A crystal with a prescribed Debye temperature from among crystals that contain niobium

Which of 11 crystals that contain niobium reaches a Debye temperature of 618 K, within 20 K? To answer this, I computed the Debye temperature of one candidate at a time with PET-MAD-S 1.6 in UPET. The following table lists the mean atomic mass, already known for every candidate.

```
candidate	structure	mean atomic mass (u)
TiNbRu2O8	P2/m	39
NbPtMo2	P4_2/mmc	120
TaNbC2	C2/m	74
Zr4Nb3N7	C2/m	53
HfTi4NbC6	P3m1	45
Ti2NbN3	Immm	38
NbAgRu2	Heusler	101
Ti2NbMoN4	Cmmm	43
Zr3Nb5Si8	Pm	60
Nb6AlPb	Pm-3	99
Ta3NbC2	P3m1	110
```

Earlier results for crystals that contain niobium show that those with a higher mean atomic mass mostly have a lower Debye temperature. I used this trend to guide the choice of candidates.

The search opened with Nb6AlPb, which yielded 332 K.

That is too low. Moving to a lower mean atomic mass, I calculated Ti2NbMoN4, whose mean atomic mass is 43 u, and found 607 K.

The crystal thus meets the criterion, and the search was complete after two runs.